### Screening films with (110) faces by ionisation energy

This part looks for a crystal among 12 films with (110) faces whose ionisation energy is 5.418 eV, with a tolerance of 0.200 eV. Candidates are calculated one after the other with HSE06@PBE, using GPAW 26.7.0. A separate method, PBE, was used to relax the crystal structures before these calculations were made.

For each candidate, the band gap has been calculated before, and the values are given in the table below.

| candidate | crystal structure | film | band gap (eV) |
|---|---|---|---|
| Al2O3(110) | C2/m | 11.4 Å | 5.0 |
| InHO2(110) | Pmn2_1 | 13.6 Å | 2.8 |
| SnSiO4(110) | I4_1/amd | 9.3 Å | 3.4 |
| Al2Ga2PN3(110) | Fmm2 | 7.2 Å | 1.2 |
| CsTlICl(110) | P4mm | 14.1 Å | 3.7 |
| HfSiO4(110) | I4_1/amd | 4.7 Å | 5.7 |
| GaAgSe2(110) | I-42d | 6.4 Å | 2.5 |
| BaSrO2(110) | P4/mmm | 5.4 Å | 3.0 |
| SiGeO4(110) | I4_1md | 4.4 Å | 4.8 |
| ZnGeP2(110) | I-42d | 3.9 Å | 2.0 |
| CdTe(110) | zinc blende | 14.0 Å | 1.8 |
| CdSiAs2(110) | I-42d | 6.3 Å | 1.0 |

Earlier results for films with (110) faces show that those with a larger band gap mostly also have a higher ionisation energy. This was used to guide the choice of candidates.

For the first candidate, Al2O3(110), the calculated ionisation energy is 7.832 eV.

The result lies above the target, so BaSrO2(110) is tried next, as its band gap is smaller (3.0 eV). It gives 4.091 eV.

A linear estimate points to a band gap of about 3.7 eV. Among the remaining crystals, CsTlICl(110) is closest (3.7 eV). For it, 5.525 eV is found.

With this value inside the tolerance, this crystal is the one that was looked for.